## Minimum direct gap of CsCl (CsCl type) as a function of thickness of a film with (110) faces

This search varies the thickness of a film with (110) faces for CsCl (CsCl type). The target is a minimum direct gap of 4.440 eV, give or take 0.004 eV. The calculations use revPBE in GPAW 26.7.0. The geometries used here were relaxed with PBEsol first. Calculations can be done for 8.6, 11.5, 14.4 and 17.3 Å and for no other setting.

The search begins with a run at 8.6 Å, which gives 4.333 eV. The first run sat at the edge of the available settings. Its value came out too low. All remaining candidates lie on one side, and 11.5 Å is next. It yields 4.416 eV.

The last change was in the right direction. It was too small, so 14.4 Å comes next. It yields 4.428 eV. Not far enough yet. Continuing in the same direction to 17.3 Å gives 4.439 eV. This falls within the tolerance of the target value, 4.440 eV. The search ends after four runs.